**Adjusting share of Sn replaced by Ge to reach a specified mean nearest-neighbour distance in Sn (Ia-3)**

At which share of Sn replaced by Ge does the mean nearest-neighbour distance of Sn (Ia-3) reach 2.662 Å, within 0.020 Å? Calculations with PBEsol in GPAW 26.7.0 are used to find it. No settings other than 0, 25, 50, 75 and 100 % can be run.

Starting at 0 % gives 2.844 Å.

The value from the first run, taken at a range limit, exceeds the target. The search continues on the one open side with 25 %, which gives 2.662 Å.

This meets the target: 25 % gives 2.662 Å.